The question here is which number of layers gives SnSeS (P3m1) a band gap of 0.568 eV, within 0.030 eV. It is answered by a series of r2SCAN calculations in VASP 6.6.1. Before these calculations, the structures had been relaxed with PBE+D3(BJ). Calculations are available only at the settings 1, 2, 3 and 5 layers.

The initial run is made at 3 layers and gives 0.927 eV.

The first result exceeds the target. To learn which way the value changes, a second run is made at 5 layers, and it yields 0.554 eV.

This is close enough to the target of 0.568 eV, and the search stops.